The biaxial strain in the (010) plane at which the mean nearest-neighbour distance of AlGa2In2P5 (Cm) reaches 2.4316 Å, within 0.0030 Å, was determined from PET-OMat-S calculations performed with UPET 0.3.1. Only the settings -2, -1, 0, +1 and +2 % could be sampled in the calculations.

At 0 %, a value of 2.4152 Å was obtained. The value obtained so far was too low. Since stretching a crystal usually moves its atoms apart, the search moved to +1 %, which gave 2.4303 Å. This is within the tolerance, and the search was therefore ended.